# Which pressure gives Ru (hcp) the wanted volume per atom

The volume per atom of Ru (hcp) was to be brought to 13.20 Å³, within 0.05 Å³, by choosing the pressure. Each run used PBEsol in the unnamed plane-wave code. Runs were possible only at -2, -1, 0, 3, 7, 15, 30, 50, 75 and 100 GPa.

A first calculation at 0 GPa returned 13.33 Å³.

The last value came out too high. As pressure lowers the volume per atom, the appropriate side was clear, and 30 GPa produced 12.39 Å³.

The last two results, joined by a straight line, pointed to about 4.1 GPa. The nearest setting was 3 GPa, which gave 13.21 Å³.

The tolerance was met at this point, and the search for 13.20 Å³ was complete.